The lattice parameter a across crystals of the NiAs type and the search for a target value

Using PBE in ABINIT, we calculate the lattice parameter a of 12 crystals of the NiAs type one by one until one reaches 2.789 Å within 0.070 Å. The known mean atomic mass of all candidates appears in the table below.

| candidate | mean atomic mass (u) |
|---|---|
| WN | 98.92 |
| AuHg | 198.78 |
| NbC | 52.46 |
| YN | 51.46 |
| CoCu | 61.24 |
| AuSn | 157.84 |
| PtPb | 201.14 |
| LiAu | 101.95 |
| ZrN | 52.62 |
| TiS | 39.96 |
| NbN | 53.46 |
| VN | 32.47 |

Among crystals of the NiAs type, a higher mean atomic mass mostly goes with a larger lattice parameter a, according to earlier results. The search uses this to pick the next candidate.

The first candidate is ZrN, and its lattice parameter a comes out as 3.197 Å.

Since the value lies above the target, we choose a lower mean atomic mass and calculate VN (32.47 u), which gives 2.752 Å.

That matches the target of 2.789 Å, and the search stops after two runs.